This section finds the biaxial strain in the (001) plane at which the density of Si11Ge (P-4m2) comes to 2.601 g/cm³, within 0.006 g/cm³, using calculations with r2SCAN in VASP 6.6.1. Calculations are available only at 0, +1.2, +2.4 and +3.6 %.

Starting at +3.6 %, the result is 2.487 g/cm³. The value found up to this point is too low. Stretching a crystal usually lowers its density, so the search moves to +1.2 %, where the result is 2.559 g/cm³. Drawing a straight line through the last two results puts the target near -0.2 %. The run is made at 0 %, the nearest available setting, and gives 2.598 g/cm³. The target is reached within the tolerance, and the search finishes here.